The question is at what volume per atom the pressure of SnO (CsCl type) equals -6 GPa, give or take 1 GPa. Each run is an r2SCAN calculation in the unnamed code. Calculations can be done at 14.049, 14.496, 14.945, 15.392 and 15.841 Å³ and at no other setting.

The search begins at 14.496 Å³, with a result of 4 GPa. We are too high at the moment. Since a smaller volume means a higher pressure, 14.945 Å³ is the sensible next step. It comes out at 0 GPa. The last step helped but fell short, so we go on to 15.841 Å³, which gives -6 GPa. Close enough to the target of -6 GPa. The search ends after three runs.